My aim in this section is to find the share of Si replaced by Sn at which SiC (zinc blende) attains a volume per atom of 10.475 Å³, to within 0.300 Å³. The calculations were done with PBEsol, using VASP 6.6.1. Calculations are available only at the following settings: 0, 25, 50, 75 and 100 %.

I started the search at 50 %, where the value comes out as 12.883 Å³.

The value is above the target, and a single run does not show which way to go. A second calculation at 0 % gives 10.354 Å³.

That is close enough to 10.475 Å³, and the search is complete.